## How the biaxial strain in the (001) plane changes the maximum zone-centre phonon frequency without LO shift of ZnS (zinc blende)

We want the maximum zone-centre phonon frequency without LO shift of ZnS (zinc blende) to equal 281.1 cm⁻¹, within 1.0 cm⁻¹. The setting we vary is the biaxial strain in the (001) plane. Each run is a PBEsol calculation in VASP 6.6.1. Keep in mind that only a few settings are available. They are -3.6, -2.4, -1.2 and 0 %.

The first run is at -2.4 %. It gives 293.8 cm⁻¹. This value is too high. One run does not tell us which way to go. So we make a second run at -1.2 %, which gives 287.1 cm⁻¹. A linear estimate from the last two runs points to about -0.1 %. We cannot use that exact value. The closest setting is 0 %, and it gives 280.5 cm⁻¹. This is within the tolerance. So the search stops here.